### Matching a wanted mean nearest-neighbour distance within crystals of three elements

I searched 11 crystals of three elements for a mean nearest-neighbour distance of 2.4526 Å, allowing 0.0300 Å either way, calculating one candidate at a time with PET-MAD-S 1.6+D3(BJ) in UPET. For all candidates the mean atomic mass was known beforehand, as listed here.

```
candidate	structure	mean atomic mass (u)
Be4TeSe3	P-43m	50.07
LiCoO2	R-3m	24.47
AlIn2P3	P3m1	58.26
Al4Se3S	P3m1	47.11
NbAlO4	C2/m	30.65
WTeSe	P-3m1	130.14
Hf2Se3S	P3m1	104.33
CdSnAs2	I-42d	95.24
SiSnC2	P3m1	42.70
NbS2Cl2	C2/m	45.59
Li5Br2Cl3	R-3m	30.09
```

Earlier results show that, among crystals of three elements, a higher mean atomic mass mostly goes with a larger mean nearest-neighbour distance. This guided which candidate I tried next.

1. For the first candidate, Be4TeSe3, I obtained 2.2633 Å.
2. Too low. I picked AlIn2P3 next, with a higher mean atomic mass of 58.26 u, and obtained 2.4455 Å.

That matches the target of 2.4526 Å within the tolerance, which makes this crystal the one sought. The search took two runs.